Here we search 14 crystals of two elements for one whose refractive index comes to 1.71 within 0.05. Calculations with LDA in VASP 6.6.1 are run for one candidate at a time.

Earlier calculations already give the band gap of each candidate, as listed in the following table.

| candidate | structure | band gap (eV) |
|---|---|---|
| In2O3 | R-3c | 1.27 |
| Li2O | antifluorite | 4.93 |
| PbF2 | fluorite | 4.21 |
| AlP | zinc blende | 1.43 |
| MgF2 | rutile | 7.10 |
| AlAs | wurtzite | 1.63 |
| BSb | zinc blende | 0.70 |
| BaS | P6_3/mmc | 2.26 |
| BN | wurtzite | 4.92 |
| MgTe | P4_2/mnm | 2.36 |
| TiO2 | P4_2/mnm | 1.81 |
| AlN | wurtzite | 4.37 |
| BaO | rock salt | 1.70 |
| BaS | zinc blende | 2.51 |

Earlier results for crystals of two elements show that those with a larger band gap mostly have a lower refractive index. We used this to guide our choice of candidates. Our first choice is AlP, with a calculated refractive index of 2.88. That lies above the target, so we move to Li2O, which has a larger band gap of 4.93 eV. The calculation gives 1.71. This crystal is therefore the one we set out to find, with 1.71 as the target, and no further candidates needed checking.